# Among bismuth-doped crystals that contain selenium, a crystal with the wanted maximum gap near the Fermi level

The task is to find, among 12 bismuth-doped crystals that contain selenium, a crystal with a maximum gap near the Fermi level of 0.66 eV within 0.04 eV. We calculate one candidate after another with PBEsol, using GPAW. The table below lists the distance to the site's neighbours for each candidate, taken from earlier calculations.

| candidate | crystal structure | defect | mean distance to neighbours (Å) |
|---|---|---|---|
| HfSe2 | – | Bi-doped, sheet, cell of 36 atoms | 2.87 |
| Cd4Te3Se | P-43m | Bi-doped, cell of 32 atoms | 2.81 |
| ZrSe2 | – | Bi-doped, sheet, cell of 36 atoms | 2.93 |
| Al2TeSe | – | Bi-doped, sheet, cell of 36 atoms | 2.70 |
| Cd2SeS | R3m | Bi-doped, −3% biaxial strain in the (0001) plane, cell of 28 atoms | 2.79 |
| ZrHfTiSe6 | – | Bi-doped, sheet, cell of 36 atoms | 2.87 |
| Ge3TeSeS | P3m1 | Bi-doped, cell of 24 atoms | 2.77 |
| CdCu2SiSe4 | I-4 | Bi-doped, cell of 32 atoms | 2.82 |
| Li2HfPbSe4 | Pmm2 | Bi-doped, cell of 32 atoms | 2.79 |
| Cd4Se3S | R3m | Bi-doped, cell of 32 atoms | 2.80 |
| K2CdSe2O6 | R-3m | Bi-doped, cell of 44 atoms | 2.00 |
| Ge4SnTe4Se | Cm | Bi-doped, cell of 30 atoms | 2.93 |

For bismuth-doped crystals that contain selenium, earlier results link a larger distance to the site's neighbours to a smaller maximum gap near the Fermi level in most cases, and this guides the choice.

Our first calculation treats Bi-doped ZrSe2 and gives a maximum gap near the Fermi level of 0.50 eV.

The value falls short of the target. We therefore try Bi-doped HfSe2, which has a smaller distance to the site's neighbours of 2.87 Å, and obtain 0.64 eV.

The result falls within the tolerance, so this is the crystal the search is after.